Which biaxial strain in the plane normal to [001] yields a volume per atom of 33.70 Å³ (within 0.05 Å³) for AgI (wurtzite)? We answer with PBEsol calculations in the unnamed plane-wave code. Runs are possible at -3.74, -1.53, -0.27, 0 and +0.44 %, and at no other setting.

The search begins at 0 %, which gives 33.54 Å³. We know that stretching a crystal usually gives it more volume. With the current value too low, this points to +0.44 %, which yields 33.67 Å³. The run at +0.44 % gives 33.67 Å³ and meets the target.